For SnC (Pnnm), we searched for the share of Sn replaced by As that brings the lattice parameter a to 5.921 Å, allowing a deviation of 0.002 Å, using PET-OMat-S as implemented in UPET. Runs are available at 0, 6.25, 12.5 and 25 % and at no other settings.

At 12.5 %, the starting point, the result is 5.902 Å.

This is too low, and a single run does not tell us which way to go, so we made a second run at 0 %. It gives 5.921 Å. This meets the target of 5.921 Å within the tolerance, which concludes the search.